Runs with PBE in VASP determine at which strain along [010] under uniaxial stress the band gap of CaMnTe2 (C2/m) equals 0.44 eV, within 0.01 eV. The search is limited to the settings -2.25, -1.5, -0.75 and 0 %.

The search begins at 0 %, with a result of 0.61 eV. An extreme setting gives the first value, and that value is too high. The search therefore continues on the one remaining side with -1.5 %, which returns 0.50 eV. A straight line through the last two runs reaches the target at about -2.32 %. The nearest available setting is -2.25 %, which gives 0.44 eV. This lies within the tolerance of the target, so the search ends here.